## Tuning the electron affinity of HgS (zinc blende) by thickness of a film with (110) faces

Calculations with vdW-DF-cx in VASP are used to find the thickness of a film with (110) faces that gives HgS (zinc blende) an electron affinity of 5.36 eV, with a tolerance of 0.04 eV. All structures used here had previously been relaxed with r2SCAN. Runs are available at 4.2, 8.3, 12.5 and 16.7 Å and at no intermediate or further settings.

The first calculation is done at 12.5 Å and gives 5.18 eV. The first value is under the target. To find which way to go, 16.7 Å is tried next, which gives 5.34 eV. Since this is close enough to 5.36 eV, the search is complete.